The question is which of 11 crystals that contain aluminium has a Young's modulus of 117.2 GPa, within 5.0 GPa. The Young's modulus is calculated with MACE-MPA-0 in MACE 0.3.16, one candidate at a time.

For reference, the table gives the formation energy of all candidates. The numbers are from earlier calculations.

| candidate | structure | formation energy (eV/atom) |
|---|---|---|
| Al5Sb2As2P | C2 | -0.36 |
| Al3CoNiIr | P3m1 | -0.72 |
| Al3Rh | Cu3Au type | -0.51 |
| Sc2Al5InO12 | R3 | -3.05 |
| LaEuAl6Ru4 | P6/mmm | -0.49 |
| AlIn3SbAs2P | Pm | -0.25 |
| Al2Ga3InP3N3 | P31m | -0.45 |
| Al4CoNi | P4/nmm | -0.37 |
| Al3In3P4N2 | P3m1 | -0.31 |
| AlFe6Ge2 | P-62m | -0.07 |
| Al5As4P | Cm | -0.51 |

Candidates are chosen with one trend in mind. In earlier results for crystals that contain aluminium, those with a higher formation energy mostly show a lower Young's modulus. The first candidate is AlFe6Ge2. Its Young's modulus comes out as 97.5 GPa. This lies below the target. Next is Al5Sb2As2P, whose formation energy is lower, at -0.36 eV/atom. Its result is 83.8 GPa. Al5Sb2As2P did not follow the tendency. Its result is further from the target. The formation energy is not the whole story, and the search goes on. Since the value is too low, the search moves to a lower formation energy. The choice is Al3CoNiIr (-0.72 eV/atom), which gives 204.7 GPa. By a straight line through the last two results, the target lies near a formation energy of -0.46 eV/atom. The next candidate is Al2Ga3InP3N3, with -0.45 eV/atom. It gives 116.8 GPa. The search is complete after four runs. This crystal meets the target.